Using Quantum ESPRESSO with PBEsol, I determine at which strain along [001] under uniaxial stress the mean nearest-neighbour distance of La2Ni3 (Cmce) is 2.645 Å, to within 0.001 Å. The protocol allows runs at -1, 0, +1 and +2 % and at no other settings.

At 0 %, the first calculation yields 2.643 Å. The result falls short of the target. To see which way to move, I make a second run at +1 %, which gives 2.641 Å. Drawing a straight line through the last two runs puts the target at roughly -1.0 %. I take -1 %, the nearest available, and get 2.645 Å. With this the target is met, and I close the search after three runs.